Goal: find the biaxial strain in the (0001) plane that brings the density of MgZnO2 (R3m) to 4.19 g/cm³, give or take 0.01 g/cm³. Method: r2SCAN+D3(BJ)-ATM, code: the unnamed code. Only -1.2, 0, +1.2 and +2.4 % are available as settings for a run.

Our first setting is 0 %. It gives 4.31 g/cm³.

The current result is too high. It helps to recall that stretching a crystal usually lowers its density. Following that, we moved to +2.4 %, with a result of 4.18 g/cm³.

That is close enough to 4.19 g/cm³ to count, so the search ends after two runs.